### A search among crystals that contain sulfur for a chosen band gap

Which of 14 crystals that contain sulfur has a band gap of 1.452 eV, within 0.040 eV? To find out, I calculated the band gap of the candidates one at a time with evGW0@PBEsol in VASP 6.6.1. The calculations used crystal structures that had previously been relaxed with r2SCAN. Each candidate's mean atomic mass, known in advance, is given below:

```
candidate,structure,mean atomic mass (u)
Zn2AlAgSe3S,Cm,66.82
ZrSnS4,I-4,56.36
BaWS4,I4_1/a,74.90
MgCd3S4,I-42m,61.22
Zn2SeS,I-42d,60.45
Ga2TeS2,I4_1md,66.23
Al2TeS2,I4_1md,49.14
Be2AlCuS4,I-42m,29.60
Al3GaTe2S4,Cm,53.41
Zn2AlAgSeS3,Cm,55.10
Cd2SeS,I-42d,83.96
Be2InCuS4,I-42m,40.58
AlGaTeS2,Cc,57.69
LaSO,Cmce,62.32
```

In earlier results for crystals that contain sulfur, the mean atomic masses and band gaps mostly move in opposite directions, a higher mean atomic mass going with a smaller band gap. I used this when choosing among the candidates.

1. The search began with BaWS4, which gave 3.018 eV.
2. This value is too high. A higher mean atomic mass was called for, so I chose Cd2SeS, at 83.96 u, which gave 1.455 eV.

That result identifies the crystal I was looking for, and no further candidates were examined.